# Locating a target Poisson's ratio for LiCl (rock salt) by varying the share of Cl replaced by H

To find the share of Cl replaced by H that brings the Poisson's ratio of LiCl (rock salt) to 0.07 within 0.01, a series of PBEsol calculations was run in Quantum ESPRESSO. Calculations are, however, available only at 0, 25, 75 and 100 %, so the answer must be drawn from these settings alone.

A first calculation at 0 % produces 0.22.

75 % is taken next, because the first run, made at the outermost setting, returned a value that was too high and so left only one direction open. The value at 75 % is 0.16.

The last step went in the right direction but not far enough, so the next run is at 100 %, further on. It gives 0.07.

With the target met to within the tolerance, nothing further is required.